We look for the share of Sn replaced by Ge at which the mean nearest-neighbour distance of SnO2 (Pbcn) reaches 1.8668 Å, within 0.0040 Å, using rigid-ion Morse in LAMMPS. Only the settings 0, 25, 50, 75 and 100 % are available for runs.

A first run at 25 % returns 1.9536 Å. This lies above the target. A second run at 75 % sets the direction and gives 1.8592 Å. The target lies between the results at 25 % and 75 %, so the next run is at 50 %. It gives 1.8690 Å. Since this falls within the tolerance, no further run is needed. Between the runs, an interpolation puts exactly 1.8668 Å at about 55.6 %.